The question for this entry: which of 12 crystals of space group R-3 has a band gap of 3.616 eV, within 0.100 eV? We calculate the band gap with LDA in FLEUR MaX-R8.1, one candidate at a time. The atomic positions and cell shapes used here were obtained earlier with r2SCAN.

We have the mean atomic mass for all candidates in hand. Here it is.

| candidate | mean atomic mass (u) |
|---|---|
| Ni5AuSn6 | 100.22 |
| TiZnO3 | 32.25 |
| TeSeO6 | 37.82 |
| NaSc2FeO6 | 26.47 |
| MnFeBi2O6 | 62.47 |
| NaBiO3 | 55.99 |
| AlRuBi2O6 | 64.20 |
| Na3YCl6 | 37.06 |
| Lu4Ti3O12 | 54.50 |
| WTeO6 | 50.93 |
| MgTiO3 | 24.03 |
| TiFeBi2O6 | 61.77 |

Earlier results for crystals of space group R-3 show that those with a higher mean atomic mass mostly have a smaller band gap. We use this to guide the choice among the candidates. First up is TiZnO3, with a result of 2.991 eV. That is too low, so next we take a crystal with a lower mean atomic mass: MgTiO3, whose mean atomic mass is 24.03 u. It gives 3.555 eV. The result lies within the tolerance, so this crystal is the one we wanted.